It was to be determined at which pressure the lattice parameter c of Al2GaInN4 (P-42m) comes to 4.539 Å within 0.004 Å. Calculations were performed with Quantum ESPRESSO 7.5 at the PBE level. For this search, computations are limited to the settings 0, 2.5, 5 and 7.5 GPa.

A first calculation was made at 2.5 GPa, yielding 4.570 Å. So far the result is too high. It is known that pressure usually shortens the lattice parameters. Accordingly, 7.5 GPa is chosen as the next setting, and 4.528 Å is obtained. As the results at 2.5 GPa and 7.5 GPa enclose the target, a run at 5 GPa was carried out next. The result was 4.548 Å. The search is ended without a suitable setting. For the neighbouring settings 5 GPa and 7.5 GPa, results on either side of 4.539 Å were obtained, and neither lies within the tolerance. The nearest result, 4.548 Å, was given by 5 GPa. Linear interpolation between the two places the target at about 6.1 GPa.